# TiWO5 (Pmn2_1): in-plane stress as a function of biaxial strain in the (010) plane

The question is at which biaxial strain in the (010) plane the in-plane stress of TiWO5 (Pmn2_1) reaches -4.20 GPa, within 0.40 GPa. Calculations with PET-OMat-S in UPET 0.3.1 answer it. Only the settings -1, -0.5, +0.5 and +1 % are available for runs.

At +1 % the result is 4.12 GPa. The result up to now is too high. The relevant fact is that more stretching needs more tensile stress. This points toward -0.5 %. At -0.5 % the value is -1.98 GPa.

A straight line through the last two runs reaches the target at about -1.05 %. The nearest available setting is -1 %. It gives -3.93 GPa. The result matches the target of -4.20 GPa within the tolerance. The search stops after three runs.

Every run is listed in the table that follows. The rows keep the order in which the runs were made.

```
strain (%)	in-plane stress (GPa)
1	4.12
-0.5	-1.98
-1	-3.93
```